Finding the thickness of a film with (11-20) faces that gives Zn4SeS3 (P3m1) a target ionisation energy

Using LDA in GPAW, the thickness of a film with (11-20) faces was adjusted from run to run to bring the ionisation energy of Zn4SeS3 (P3m1) to 6.30 eV, within 0.01 eV. The available settings are limited to 3.8, 5.7, 7.6 and 9.5 Å.

At 9.5 Å, the starting point, the result is 6.09 eV.

An undershoot at the very first run, which used the outermost setting, leaves a single direction open. Moving one step in that direction, to 5.7 Å, gives 6.31 eV.

As this is close enough to the target of 6.30 eV, no further runs were needed.